Selection of crystals that contain iron by transverse speed of sound

This entry searches 15 crystals that contain iron for a transverse speed of sound of 4.0 km/s, within 0.1 km/s. Each candidate is calculated in turn with PET-OMat-S in UPET. The table lists the mean nearest-neighbour distance of each candidate, taken from earlier calculations.

```
candidate            mean nearest-neighbour distance (Å)
MnFeNi5Ir (Pmm2)                                    2.51
CrFe3O6 (R3)                                        1.99
Fe2Ni3Pt3 (Pmm2)                                    2.53
FeCoNi2 (R-3m)                                      2.49
LaZnFeO4 (R3m)                                      2.03
FeHgSb2 (P-3m1)                                     2.69
ScFeBi2O6 (R3)                                      2.09
MnFeGe4 (I422)                                      2.54
MnFe2Ni5Pd4 (P4mm)                                  2.57
Fe2N3 (P-3m1)                                       1.70
MnFeNi4Pt2 (I4/mmm)                                 2.60
Sc2FeRuO6 (R3)                                      2.04
FeCo2Ni (Pmm2)                                      2.46
Mn2Fe3Pd7 (Fmmm)                                    2.68
Fe5CoSe6 (P-3m1)                                    2.54
```

Earlier results for crystals that contain iron show that a larger mean nearest-neighbour distance mostly goes with a lower transverse speed of sound. This guides the choice of candidates. Starting with FeHgSb2 gives 1.6 km/s. The result is below the target. The next candidate should have a smaller mean nearest-neighbour distance. Fe2N3, at 1.70 Å, gives 4.0 km/s. The search ends with this crystal, after two runs. Its result is within the tolerance.